Among 12 crystals of two elements, we searched for one with a volume per atom of 13.1 Å³ to within 0.9 Å³. Each candidate was calculated in turn with PBE as implemented in VASP 6.6.1. The candidates and their known mean atomic mass are listed below.

| candidate | mean atomic mass (u) |
|---|---|
| BeTe (P4mm) | 68.3 |
| Al3C4 (P4/mmm) | 18.4 |
| B2Bi3 (F-43m) | 129.7 |
| Zr3S2 (R32) | 67.6 |
| Hf4Cl3 (F-43m) | 117.2 |
| Cr3B4 (F-43m) | 28.5 |
| Cu2W (P6/mmm) | 103.6 |
| SiCl (R-3m) | 31.8 |
| SiF (P6_3/mmc) | 23.5 |
| SrMg3 (Pmm2) | 40.1 |
| KBr (CsCl type) | 59.5 |
| MoBr (Fd-3m) | 87.9 |

Earlier results for crystals of two elements show that those with a higher mean atomic mass mostly have a larger volume per atom. This trend guides the choice of candidates.

The first calculation, for SiCl, gave 19.2 Å³. The value was too high. The next candidate, Al3C4, has a lower mean atomic mass of 18.4 u, and it gave 11.7 Å³. From the last two results, a linear estimate puts the target at a mean atomic mass of roughly 20.9 u. Among those left, SiF is nearest with 23.5 u. It yielded 13.6 Å³. It is therefore the crystal that was looked for. The search required three runs.